The aim of this part was to find the biaxial strain in the (100) plane at which the volume per atom of ZrHfNbN3 (Imm2) reached 11.68 Å³, within 0.02 Å³. To answer this, calculations were run with PBE in Quantum ESPRESSO 7.5. For this question, the available settings were 0, +0.75, +1.5 and +2.25 %, and each run used one of these values.

I started at +2.25 %, which gave 11.91 Å³. At this point the value was too high. From physics, stretching a crystal usually gives it more volume. Following this, +1.5 % was run next and gave 11.80 Å³. From a straight line through the two most recent runs, the target lay at about +0.68 %. The next run was made at +0.75 %, the nearest available setting, and gave 11.68 Å³. Since this lay within the tolerance, no further runs were needed, and three runs had been made in total.